We seek the biaxial strain in the (100) plane at which TiO2 (P4_2/mnm) has a band gap of 1.99 eV, to within 0.01 eV, and we use PBEsol in VASP 6.6.1 to find it. The calculations cover only the settings -2.4, -1.2, 0, +1.2 and +2.4 %.

A first calculation at 0 % returns 1.83 eV.

Too low a value and only one run leave the direction open. A second calculation at −1.2 % returns 1.90 eV.

Drawing a straight line through the last two results, we expect the target at about −2.7 %. The nearest setting we can use is −2.4 %, which yields 1.99 eV.

The result is close enough to the target of 1.99 eV, so no further run is needed.